CdTe (wurtzite): the thickness of a film with (11-20) faces that gives a chosen band gap

Search over thickness of a film with (11-20) faces for CdTe (wurtzite). Target band gap: 1.190 eV within 0.020 eV. Each run is an LDA calculation in VASP. Before these calculations, the geometries were relaxed with r2SCAN. The choice is limited to 6.9, 9.2, 11.5 and 13.8 Å. Runs at other settings are not possible.

Starting point: 6.9 Å. Result: 1.686 eV. An extreme setting was used for the first run. The value it gave was too high. The search can only move one way from there. 11.5 Å came next. It gave 1.327 eV.

The value moved toward the target but did not reach it. 13.8 Å, further on, gives 1.199 eV. This lies within the tolerance. The search ends.